At which biaxial strain in the (100) plane does the minimum optical phonon frequency of Si2N2O (Cmc2_1) reach 163.4 cm⁻¹, within 2.0 cm⁻¹? We answer this with PBEsol calculations in VASP. Keep in mind that runs are possible only at -1, 0, +1 and +2 %.

At 0 %, the starting point, the result is 175.5 cm⁻¹. Since the result is too high and one run gives no direction, we add a run at +2 %. It gives 151.7 cm⁻¹. The linear estimate from the two latest results is about +1.0 %. The closest setting to that is +1 %, which gives 163.1 cm⁻¹. With this, we are within the tolerance of the target, and no further runs are needed.